The question was which strain along [001] under uniaxial stress brings the volume per atom of ZrMo2O8 (C2/m) to 14.67 Å³, give or take 0.02 Å³. I answered it with r2SCAN+D3(BJ) runs in VASP 6.6.1. Keep in mind that the settings are limited to -1.6, -0.8, 0, +0.8 and +1.6 %.

I began with a run at 0 %. It came out at 14.53 Å³. So far the value is too low. Since stretching a crystal usually gives it more volume, the next setting should be +1.6 %. It gives 14.73 Å³. A straight line through the last two runs reaches the target at about +1.12 %. The nearest available setting is +0.8 %. It gave 14.63 Å³. +0.8 % and +1.6 % are neighbours among the settings. The target of 14.67 Å³ lies between their results, but neither is within the tolerance. The closest is +0.8 %, with 14.63 Å³. A straight line between the two reaches the target at about +1.12 %.